# Biaxial strain in its plane needed for a given film height in CdI2 (single layer)

Target for CdI2 (single layer): film height of 3.33 Å, tolerance 0.01 Å. The setting varied is biaxial strain in its plane. Calculations use PBEsol in Quantum ESPRESSO. The available settings are 0, +1, +2 and +4 %, and no others can be run.

First run at +1 % gives 3.37 Å. The value is above target. To find the direction, a second run at 0 % gives 3.41 Å. Drawing a line through the last two results gives about +2.0 %. At +2 % the result is 3.34 Å. The target is met within tolerance after three runs. No further runs.